For Fe2CoNi (P4/mmm), we search for the biaxial strain in the (001) plane that yields a mean nearest-neighbour distance of 2.4660 Å within 0.0006 Å, running MEAM calculations in LAMMPS. Only the settings -1, -0.5, 0, +0.5 and +1 % enter the calculations, so the answer must come from among them.

At +0.5 %, the first calculation yields 2.4645 Å. The search now has a value that is too low. Because stretching a crystal usually moves its atoms apart, it turns to +1 %, and this run produces 2.4674 Å. The search ends without a match. Settings +0.5 % and +1 % bracket the target of 2.4660 Å, yet both miss it by more than the tolerance. The nearer result belongs to +1 %, at 2.4674 Å, and a straight line through the two results crosses the target at about +0.76 %.